The goal is the biaxial strain in the (0001) plane at which SiC2 (P3m1) has a maximum zone-centre phonon frequency without LO shift of 1387 cm⁻¹, to within 2 cm⁻¹. Runs use Tersoff in LAMMPS 22 Jul 2025. The calculations can be run at -3.6, -2.4, -1.2 and 0 % and at no other settings.

The first run, at 0 %, gives 1343 cm⁻¹.

−2.4 % is tried next and gives 1369 cm⁻¹. It was the only direction left, because the first run used an extreme setting and its value was too low.

A straight line through the last two runs reaches the target at about −4.1 %. The nearest available setting is −3.6 %, which gives 1387 cm⁻¹.

That is close enough to the target of 1387 cm⁻¹, and no further runs are needed.

The following table gives every run from this page in the order it was made.

```
strain (%)  max. phonon at Γ, no LO shift (cm⁻¹)
0                                           1343
−2.4                                        1369
−3.6                                        1387
```